The question addressed was at what pressure the density of MgSnN2 (R3m) would be 5.251 g/cm³, with a tolerance of 0.020 g/cm³. It was answered by a series of PET-OMAD-S calculations in UPET. The calculations were restricted to 0, 2.5, 5, 7.5 and 10 GPa, and no other settings were available.

Starting at 0 GPa, the calculation gave a value of 5.048 g/cm³. The current value was too low, and because pressure raises the density, the search turned to the side this implied. At 5 GPa the result was 5.245 g/cm³. This value satisfied the tolerance set for the target, and the search finished after two runs in total.